We look for a maximum atomic spin moment of 1.56 μB, within 0.08 μB, among 9 crystals of space group P4/nmm. The maximum atomic spin moment is calculated with PBE in GPAW, one candidate at a time.

Here is the mean nearest-neighbour distance of each candidate, as found in earlier calculations.

| candidate | mean nearest-neighbour distance (Å) |
|---|---|
| FeS | 2.1955 |
| CaMnSi | 2.6024 |
| CrBrCl | 2.8028 |
| FeNi | 2.4941 |
| TaMnP | 2.4284 |
| CsMnBi | 3.1816 |
| VMnP | 2.3694 |
| NaMnAs | 2.7139 |
| MgMnGe | 2.5937 |

Earlier results for crystals of space group P4/nmm show that those with a larger mean nearest-neighbour distance mostly have a larger maximum atomic spin moment. We use this to guide the choice.

1. We begin with CsMnBi and get 3.89 μB.
2. The result is too high. We move to a smaller mean nearest-neighbour distance and take FeNi (2.4941 Å). It gives 2.54 μB.
3. Too high. The next candidate should have a smaller mean nearest-neighbour distance. We choose FeS, whose mean nearest-neighbour distance is 2.1955 Å, and get 1.38 μB.
4. Too low. The next candidate should have a larger mean nearest-neighbour distance. We choose VMnP, whose mean nearest-neighbour distance is 2.3694 Å, and get 1.51 μB.

This is the crystal we were looking for.